**Search over biaxial strain in the (001) plane for a target density of MgCd2Se2S (Imm2)**

Wanted is the biaxial strain in the (001) plane at which the density of MgCd2Se2S (Imm2) comes to 4.75 g/cm³, give or take 0.01 g/cm³. The answer comes from calculations with PET-OMAD-S in UPET 0.3.1. The available settings are limited to -3.6, -2.4, -1.2 and 0 %.

The search starts at 0 %. The result is 4.64 g/cm³. So far the value is too low. It is known that stretching a crystal usually lowers its density. This points to −2.4 % as the next setting. The result is 4.71 g/cm³. The linear estimate from the last two runs is about −3.8 %. The next run uses the nearest available setting, −3.6 %, and gives 4.75 g/cm³. This is within the tolerance of the target. The search ends with three runs in total.